The aim is to find which of 12 films with (010) faces has an ionisation energy of 5.589 eV within 0.080 eV. Calculations with PBE+D3 in GPAW 26.7.0 treat the candidates one after the other. A preceding relaxation with PBEsol provides the crystal structures used here. The table below gives the band gap of every candidate from earlier calculations.

| candidate | crystal structure | film | band gap (eV) |
|---|---|---|---|
| AlHO2(010) | Pnma | 7.1 Å | 4.0 |
| GeTe2O6(010) | P2_1/c | 10.3 Å | 2.4 |
| AlGaInSb3(010) | Cm | 19.9 Å | 0.6 |
| Ga5AsP4(010) | Cm | 7.8 Å | 1.2 |
| Ga3InSbAs3(010) | Cm | 10.4 Å | 0.7 |
| Al2GaP3(010) | – | 12 Å, P at the surface | 1.3 |
| Li2AlGaO4(010) | C2/m | 7.1 Å | 2.7 |
| GaInN2(010) | Pmc2_1 | 11.7 Å | 0.6 |
| AlGaPN(010) | Cm | 5.2 Å | 1.3 |
| BiSbTe2Se(010) | Cm | 6.4 Å | 0.2 |
| Cd3TeSeS(010) | Cm | 8.7 Å | 1.5 |
| Al3Ga2As3P2(010) | Cm | 5.9 Å | 0.3 |

Earlier results for films with (010) faces show that those with a larger band gap mostly have a higher ionisation energy, and this guides the choice of candidates.

Our first calculation, for AlGaInSb3(010), gives 4.417 eV. This is too low, so we turn to a crystal with a larger band gap: GeTe2O6(010), with a band gap of 2.4 eV, gives 6.505 eV. A linear estimate from the last two results places the target near a band gap of 1.6 eV. The nearest remaining candidate, Cd3TeSeS(010) with 1.5 eV, yields 5.620 eV. This crystal is therefore the one we look for, and the search ends.